Calculations with PBEsol in VASP 6.6.1 are used to find the pressure at which the lattice parameter b of MgAg2 (Cmcm) matches 4.8087 Å, with a tolerance of 0.0090 Å. Runs were possible at 0, 4, 8 and 12 GPa only, and the discussion below is confined to these settings.

The search begins at 0 GPa, where the result is 4.9259 Å. At 4 GPa, the calculation gives 4.8617 Å. This setting was selected because the preceding value was too high and because pressure usually shortens the lattice parameters.

Drawing a straight line through the two most recent results, the target would be met at approximately 7.3 GPa. The calculation is therefore made at 8 GPa, the nearest available setting, and gives 4.8060 Å. The deviation from the target is within the tolerance. The search is accordingly complete after three runs.

The table that follows records each run in turn, from the first to the last.

| pressure (GPa) | b (Å) |
|---|---|
| 0 | 4.9259 |
| 4 | 4.8617 |
| 8 | 4.8060 |